This protocol describes a search for the biaxial strain in the (001) plane at which the volume per atom of Co3Ir (Pmm2) equals 11.977 Å³ within 0.010 Å³. All runs use SevenNet-0 in SevenNet 0.13.0. In this protocol, the allowed settings are fixed to 0, +1, +2 and +3 %. Intermediate settings cannot be run.

The starting point is 0 %, with a result of 11.713 Å³. Known from physics: stretching a crystal usually gives it more volume. With the current value too low, the search moves to +2 % and obtains 11.887 Å³. Drawing a straight line through the last two results, we expect the target near +3.0 %. The closest setting we can use is +3 %. It gives 11.978 Å³. The target is reached within the tolerance after three runs, and the search is complete.

The table that follows records each run in turn, in the order of execution.

```
strain (%)  volume per atom (Å³)
0                         11.713
2                         11.887
3                         11.978
```